The goal is to find the biaxial strain in the (010) plane at which the density of TaCo4Ni2Mo (Amm2) comes to 10.902 g/cm³, give or take 0.020 g/cm³. The tool for this is PET-OMat-S, run in UPET. Runs were possible at a fixed set of values, namely -0.8, 0, +0.8 and +1.6 %.

The search begins at 0 %, which gives 11.058 g/cm³.

A known effect guides the next step: stretching a crystal usually lowers its density. The value so far is too high. So the search moves to +1.6 %. That run gives 10.832 g/cm³.

The last two runs define a straight line. It hits the target at roughly +1.10 %. At +0.8 %, the nearest setting, the value is 10.946 g/cm³.

The search stops here with no setting that fits. Neighbouring settings +0.8 % and +1.6 % give results on either side of 10.902 g/cm³. Neither is within the tolerance. Setting +0.8 % comes closest, with 10.946 g/cm³. Linear interpolation puts the target at around +1.11 %.